Suppose we want the distance to the site's neighbours of Zn2GaCuS4 (I-42m) to be 2.6850 Å, within 0.0100 Å. At which share of S replaced by Br does this happen? We find out through calculations with MACE-MPA-0+D3(BJ), run in MACE 0.3.16. Only 0, 6.25, 12.5 and 25 % are available as settings for the runs, and any answer must be chosen from among them.

We begin with a first run at 0 %, which gives 2.3141 Å. Since the first run sat at the edge of the available settings and its value was too low, all remaining candidates lie on one side. Of these, 6.25 % comes next, and it gives 2.6453 Å. Since the direction was right but the distance too small, the next run is at 25 %, which yields 2.6785 Å. That result is close enough to the target, 2.6850 Å, and the search ends after three runs.